**Adjustment of pressure to set the band gap of LiAlSn2P4 (I-4)**

The band gap of LiAlSn2P4 (I-4) was to be brought to 1.935 eV, within 0.010 eV, by choice of the pressure. The runs used HSE06@PBE in GPAW. These calculations used structures relaxed previously with PBE. The set of settings was fixed in advance at 0, 1.5, 3 and 6 GPa, so runs could be made at these values only.

The search began at 0 GPa, which gave 1.827 eV. After the first run at an extreme setting gave a value that was too low, the search was limited to settings on one side. The result for 3 GPa was 2.004 eV.

A straight line through the last two runs reached the target at about 1.8 GPa. The nearest setting available, 1.5 GPa, gave 1.935 eV. The result fell within the tolerance, and no further runs were needed.